Target: a density of 5.69 g/cm³, within 0.20 g/cm³, among 12 crystals of space group C2/m. Calculations are SevenNet-l3i5 in SevenNet 0.13.0, one candidate per run.

For each candidate I already have the mean atomic mass:

| candidate | mean atomic mass (u) |
|---|---|
| HfV2C3 | 53 |
| Co2Ru | 73 |
| SiGe3O8 | 31 |
| Sc2Si2O7 | 23 |
| ScInN2 | 47 |
| Sr2RuSnO6 | 49 |
| Mg2Zn3O5 | 32 |
| WP2 | 82 |
| AlGaCu2O4 | 36 |
| TaSb2 | 141 |
| Ge8Te3Se2S3 | 76 |
| Sr2CuAuO4 | 62 |

I go by a trend among crystals of space group C2/m: a higher mean atomic mass usually comes with a higher density.

The first candidate is Sc2Si2O7, and its density comes out as 3.29 g/cm³.

To bring the value up I chose Sr2CuAuO4, whose mean atomic mass of 62 u is higher. Its result is 6.59 g/cm³.

Above target. Next candidate: ScInN2, mean atomic mass 47 u, which is lower. It gives 6.31 g/cm³.

To bring the value down I chose Mg2Zn3O5, whose mean atomic mass of 32 u is lower. Its result is 5.40 g/cm³.

The linear estimate from the last two results is a mean atomic mass of about 37 u. The closest remaining candidate is AlGaCu2O4, at 36 u, which gives 5.54 g/cm³.

This is within tolerance, so the search ends here after five runs.